Searching crystals of four elements for a wanted effective hole mass

I looked for a crystal among 13 crystals of four elements with an effective hole mass of 1.8 mₑ within 0.1 mₑ, calculating one candidate at a time with mBJ in VASP. The geometries come from a prior relaxation with PBEsol.

Below is the minimum direct gap of each candidate, taken from earlier calculations.

```
candidate   structure  minimum direct gap (eV)
Al2Ga2InN5        R3m                    1.898
Al3Ga2InN6         Cm                    3.573
ZnSi2GeO6          R3                    5.399
Al2InAsP2       I-4m2                    2.511
MgZn2CdO4          Pm                    2.528
Si2GeSnO8          Pm                    4.000
Al2GaIn2N5        R3m                    1.693
Ge6Te2Se3S         Pm                    0.424
In4SbAs2P        Pmm2                    0.404
InAgSeS            Cc                    1.181
YSc2GaN4       I4/mmm                    1.476
Na2Zn2SeC        P4mm                    1.755
HfHgCO           P3m1                    2.978
```

For crystals of four elements, earlier results show a larger effective hole mass mostly in those with a larger minimum direct gap. The search follows this.

The search begins with Al2InAsP2, whose effective hole mass is 0.3 mₑ. That is too low, so the next candidate has a larger minimum direct gap: ZnSi2GeO6, at 5.399 eV. It gives 1.8 mₑ. That meets the target of 1.8 mₑ, and the search stops after two runs.